The question is which of 11 crystals that contain niobium has a density of states near the Fermi level of 0.478 states/eV per atom, within 0.030 states/eV per atom. The density of states near the Fermi level is calculated with PBE in Quantum ESPRESSO 7.5, one candidate at a time. The following table gives, for each candidate, the volume per atom obtained in earlier calculations.

| candidate | structure | volume per atom (Å³) |
|---|---|---|
| NbO | Pm-3m | 12.6 |
| NbCr2 | cubic Laves | 14.0 |
| NbCrN2 | P3m1 | 11.8 |
| TaNbRu2 | P4/mmm | 16.1 |
| ZrNbC2 | R-3m | 12.1 |
| SrSc2NbO6 | R32 | 13.1 |
| Zr3Nb2C5 | I4/mmm | 12.3 |
| NbGe2Sn | P-4m2 | 28.2 |
| TiNb | CsCl type | 17.4 |
| Nb2W3C2N3 | P-6m2 | 10.7 |
| NbC | zinc blende | 14.1 |

Among crystals that contain niobium, a larger volume per atom has generally gone together with a higher density of states near the Fermi level in earlier results, which helps to decide which candidate to try.

The calculation for Nb2W3C2N3, the first candidate, yields a density of states near the Fermi level of 0.270 states/eV per atom. Since the result lies below the target, the next candidate should have a larger volume per atom. The crystal NbO, with 12.6 Å³, gives 0.382 states/eV per atom. A straight line through the last two results puts the target at a volume per atom of about 14.2 Å³. Of the candidates left, NbC comes nearest, at 14.1 Å³, and gives 0.497 states/eV per atom. With this the result falls inside the tolerance, which identifies the crystal that was looked for.